Task: find the biaxial strain in the (001) plane at which the strain normal to the plane of Ta3Co5Rh2Ru2 (Pmm2) reaches 1.569 %, within 0.300 %. Calculations with PBE in VASP answer this. The available settings are -3, -1.5, +1.5 and +3 %, and nothing in between can be run.

A first calculation at -3 % returns 3.216 %. So far the result is too high, and a crystal that is stretched in a plane usually gets thinner across it. That points to -1.5 %, which gives 1.599 %. That is within the tolerance of the target, so the search ends.